Target: a volume per atom of 14.419 Å³ for Ba3Zr2HfO9 (Cmmm), to within 0.020 Å³, by varying the biaxial strain in the (001) plane. Calculations were done with PET-OMAD-S in UPET. The settings open to us are limited to -1, -0.5, 0, +0.5 and +1 %.

At 0 % the result is 14.530 Å³.

So far the result is too high, and stretching a crystal usually gives it more volume. That points to -1 %, which gives 14.314 Å³.

Drawing a straight line through the last two results suggests about -0.51 %. The nearest setting we can use is -0.5 %, giving 14.421 Å³.

That falls within the tolerance, which ends the search after three runs.